This section looks for one among 15 crystals of space group P4/mmm that contain oxygen with an elastic constant C13 of 133.7 GPa, within 4.0 GPa. Candidates are calculated one at a time with MACE-MPA-0 in MACE 0.3.16.

Earlier calculations give the mean nearest-neighbour distance for every candidate. They are listed below.

| candidate | mean nearest-neighbour distance (Å) |
|---|---|
| Sr2HfMnO6 | 2.1272 |
| LuTiSO2 | 2.1798 |
| BaGe2PbO6 | 2.1287 |
| SrAgO2 | 2.2743 |
| RbLaHf2O6 | 2.2284 |
| CaHfAl2O6 | 1.9807 |
| RbYHf2O6 | 2.2079 |
| Ca2TiSnO6 | 2.1146 |
| HfAl2GeO6 | 1.9786 |
| RbScHf2O6 | 2.1282 |
| LaLuAl2O6 | 2.0104 |
| Ba2RuSnO6 | 2.2247 |
| Ba2ZnHgO4 | 2.1979 |
| Ba3HfPb2O9 | 2.3070 |
| Ba2SrZr3O9 | 2.2858 |

Among crystals of space group P4/mmm that contain oxygen, the mean nearest-neighbour distance and the elastic constant C13 mostly move in opposite directions. So a larger mean nearest-neighbour distance points to a lower elastic constant C13. This guides the next choice.

BaGe2PbO6 is the first candidate. Its elastic constant C13 is 125.3 GPa. This falls short of the target. The next crystal, Ca2TiSnO6, has a smaller mean nearest-neighbour distance of 2.1146 Å. Its result is 95.5 GPa. The result for Ca2TiSnO6 moved away from the target. This goes against the rule of thumb. So the mean nearest-neighbour distance is not all that counts. The search goes on. With the value below the target, we turned to LaLuAl2O6, whose mean nearest-neighbour distance is smaller at 2.0104 Å, giving 119.0 GPa. Since this is too low, HfAl2GeO6 is chosen next. Its mean nearest-neighbour distance, 1.9786 Å, is smaller. It gives 132.4 GPa. This crystal fits. Four runs were made in all.